Among 9 films that contain aluminium, one with a band gap of 0.7 eV, within 0.1 eV, was sought. Each candidate was calculated in turn with PBEsol in VASP. Earlier calculations had already given the mean nearest-neighbour distance for every candidate, as shown in the following table.

| candidate | crystal structure | film | mean nearest-neighbour distance (Å) |
|---|---|---|---|
| Al2CuAu(001) | P2_1/m | 12.6 Å | 2.487 |
| AlGa3InAs5(010) | Imm2 | 8.1 Å | 2.459 |
| AlCuSe2(110) | I-42d | 7.9 Å | 2.353 |
| LaAl2Ge2(11-20) | – | 8 Å, La at the surface | 2.634 |
| Ga3AlN4(11-20) | P3m1 | 6.3 Å | 1.858 |
| Al2GaInSb2P2(010) | Cm | 10.4 Å | 2.456 |
| TiAlCoRh(110) | P4mm | 8.5 Å | 2.457 |
| ZnAlAsSe(11-20) | R3m | 6.0 Å | 2.409 |
| Al3InBi3As(010) | Cm | 6.6 Å | 2.639 |

Candidates were chosen using a trend seen in earlier results for films that contain aluminium, where a larger mean nearest-neighbour distance mostly came with a smaller band gap. The first calculation, for Al3InBi3As(010), gave a band gap of 0.0 eV. To raise the value, a smaller mean nearest-neighbour distance was needed. ZnAlAsSe(11-20), with a mean nearest-neighbour distance of 2.409 Å, came next and gave 1.0 eV. The straight line through the two latest results met the target at a mean nearest-neighbour distance of about 2.478 Å, and Al2CuAu(001), at 2.487 Å, was the nearest candidate left. It gave 0.0 eV. From the last two results, a straight line pointed to a mean nearest-neighbour distance of about 2.432 Å. The remaining crystal closest to this was Al2GaInSb2P2(010), with 2.456 Å. Its result was 0.7 eV. With this, the crystal matching 0.7 eV had been found, after four runs.